This search looked for the biaxial strain in the (0001) plane that gave SiGe (P-3m1) a mean nearest-neighbour distance of 2.4135 Å, within 0.0020 Å. The mean nearest-neighbour distance was calculated with PBEsol, using GPAW 26.7.0. For this question, the available settings were -2.4, -1.2, 0, +1.2 and +2.4 %, and each run used one of these values.

The search began at 0 %, with a result of 2.3901 Å.

At this point the value was too low. From physics, stretching a crystal usually moves its atoms apart. Following this, +1.2 % was run next and gave 2.4016 Å.

The last two runs, joined by a straight line, pointed to about +2.4 %. Since the nearest available setting was +2.4 %, the run was made there. It gave 2.4126 Å.

Since this lay within the tolerance, no further runs were needed, and three runs had been made in total.